### Searching among crystals that contain barium for a chosen formation energy

Goal: find which of 12 crystals that contain barium has a formation energy of -3.3180 eV/atom, within 0.0700 eV/atom. We calculate the formation energy one candidate at a time with LDA in SIESTA. Below, the table gives each candidate with its volume per atom from earlier calculations.

```
candidate   structure  volume per atom (Å³)
BaSr3Br2N2         Pm                24.130
Ba2ZrTaO6       Fm-3m                13.755
BaSrPb2O6        Imm2                15.174
BaSrPb2O6        P4mm                15.608
Ba2PbP2        Cmc2_1                30.252
BaSrZrHfO6         Cm                13.726
Ba2TaAsO6      P4/mmm                13.645
BaZr2PbO6      P4/mmm                14.174
BaAlS2F        P4/mmm                18.335
Ba2GePbO6      P4/mmm                13.880
BaSrNb2O6      P4/mmm                12.973
BaPdO2         P4/mmm                15.124
```

For crystals that contain barium, earlier results link a larger volume per atom to a higher formation energy in most cases. That guides which candidate comes next.

We start with Ba2ZrTaO6 and get -3.6524 eV/atom. Below target, so a larger volume per atom is next: BaSrPb2O6 (P4mm) (15.608 Å³) gives -1.9980 eV/atom. The linear estimate from the last two results points to a volume per atom near 14.130 Å³. The closest remaining candidate is BaZr2PbO6, at 14.174 Å³. Result: -3.3100 eV/atom. This is the crystal we want, and the search ends.